Among 10 crystals of space group Cc, which one has a density of 6.6 g/cm³, within 0.1 g/cm³? To answer this, we calculate the density with PBEsol in VASP 6.6.1, one candidate after another.

For every candidate, the mean atomic mass is already known. The table lists it.

```
candidate  mean atomic mass (u)
ZnSnSbP                    84.2
Nb4AsP3                    67.4
ScBiO3                     60.4
Al2GaP3                    36.1
ZnInSiN3                   41.7
BiSbTe3                   142.7
Zn4SiS6                    43.8
SrGa2O4                    41.6
Ag2PbTe3                  134.3
SiGeSb2O                   72.0
```

Earlier results suggest a rule that holds for crystals of space group Cc. Where the mean atomic mass is higher, the density is mostly higher as well. We follow this rule in choosing candidates. The first candidate is ZnSnSbP. Its density comes out as 5.3 g/cm³. Too low. We move to a higher mean atomic mass and select Ag2PbTe3, with 134.3 u. There the value is 6.7 g/cm³. The search is complete after two runs. This is the crystal sought.